I sought the share of Ga replaced by Tl at which the gap between filled and empty levels of GaCuSe2 (I-42d) comes to 0.76 eV with a tolerance of 0.03 eV, running N12-SX calculations in VASP at several settings. I did not relax the structures with the method used for the properties but beforehand, with r2SCAN. Calculations are available only at the following settings: 0, 6.25, 10 and 25 %.

The run at 10 %, with which I began, gives 1.14 eV.

Being above the target, this result calls for a second run to establish the direction. At 0 % I obtain 1.35 eV.

On a linear estimate from the last two runs, the target lies at about 28.1 %. The next run was therefore at 25 %, which is as close as the settings allow, and it gives 0.78 eV.

This lies within the tolerance of the target, so I end the search here, after three runs.

The table below lists all the runs described above, in the order in which I made them.

| share replaced (%) | gap between filled and empty levels (eV) |
|---|---|
| 10 | 1.14 |
| 0 | 1.35 |
| 25 | 0.78 |